At what strain along [001] under uniaxial stress does the volume per atom of Ba2TiSnO6 (P4/mmm) reach 13.556 Å³, to within 0.006 Å³? This question is addressed here by calculations with rigid-ion Morse in LAMMPS. The set of settings at which calculations were possible is limited to 0, +0.75, +1.5 and +2.25 %.

The starting point is 0 %, for which the calculation returns 13.441 Å³. At this stage the result is too low. It is known that stretching a crystal usually gives it more volume, and the search therefore moves to +1.5 %. This setting gives 13.517 Å³. On a linear estimate from the last two points, the target should be reached at roughly +2.27 %. At +2.25 %, the nearest setting available, the calculation gives 13.556 Å³. This lies within the tolerance around the target of 13.556 Å³, and the search ends after three runs.

The complete sequence of runs is given in the table that follows, beginning with the earliest.

```
strain (%)	volume per atom (Å³)
0	13.441
1.5	13.517
2.25	13.556
```